## Which share of Ge replaced by Si gives the wanted volume per atom for GeS2 (P4_2/nmc)

At which share of Ge replaced by Si does the volume per atom of GeS2 (P4_2/nmc) equal 20.79 Å³, within 0.08 Å³? Calculations with MACE-MPA-0+D3(BJ) in MACE settle it. Settings are fixed in advance. They are 0, 25, 50, 75 and 100 %, and runs are possible at these only.

The first run is at 25 %. It gives 21.68 Å³.

The value is too high. With only one run, the right direction is unclear. The second run, at 0 %, gives 21.98 Å³.

A straight line through the last two runs reaches the target at about 99 %. The nearest available setting is 100 %. It gives 20.35 Å³.

The last two runs define a straight line. It meets the target near 73 %. The run is made at 75 %, the nearest setting, and gives 20.81 Å³.

The target is met. The search ends here, after four runs.

The table lists all runs described above. They appear in the order they were made.

\begin{tabular}{lr}
\hline
share replaced (\%) & volume per atom (Å³) \\
\hline
25 & 21.68 \\
0 & 21.98 \\
100 & 20.35 \\
75 & 20.81 \\
\hline
\end{tabular}